At which pressure does the volume per atom of Ta3VS10 (P4mm) come to 31.3 Å³, within 0.1 Å³? We answer this with PBE calculations in VASP. The workflow supports runs at 0, 1, 2, 3 and 4 GPa and at no other settings.

At 0 GPa, the first run gives 33.3 Å³. The value so far is too high. Since pressure lowers the volume per atom, the next setting to try is 2 GPa, which gave 32.0 Å³. Drawing a straight line through the last two results puts the target at about 3.1 GPa. We run at 3 GPa, the closest setting available, and get 31.3 Å³. That is within the tolerance, so the search stops here.